Which of 13 crystals that contain oxygen has a density of 6.3 g/cm³, within 0.2 g/cm³? The density is calculated with PBEsol in VASP 6.6.1, one candidate at a time. The mean atomic mass is already known for every candidate, as listed below.

```
candidate     structure  mean atomic mass (u)
ZrHfO4               C2                 55.62
TiSnO4          P-42_1m                 38.43
RbKNb2O6           Amm2                 40.64
BaCaHf2O6          Imm2                 63.04
Ti2Sb2O7          Fd-3m                 41.02
MgCdCoO3           P3m1                 40.61
BiAsO4           I4_1/a                 57.98
CaCd5O6           P-62m                 58.18
KO             P4_2/mnm                 27.55
LaVSO2           P4/mmm                 50.78
Y4TaNb2SbO16         C2                 45.84
KLaMg2O4         P4/mmm                 36.33
Hf2NbVO8           Pmm2                 52.40
```

For crystals that contain oxygen, earlier results suggest that the density tends to be higher when the mean atomic mass is higher. We let this guide the search.

The first candidate is ZrHfO4, and its density comes out as 3.1 g/cm³.

Since the value is too low, we look for a higher mean atomic mass. BaCaHf2O6, at 63.04 u, gives 7.7 g/cm³.

From a straight line through the last two results we estimate a mean atomic mass of 60.78 u. The nearest candidate left is CaCd5O6, with 58.18 u, giving 6.3 g/cm³.

We have found the crystal we were looking for, which ends the search.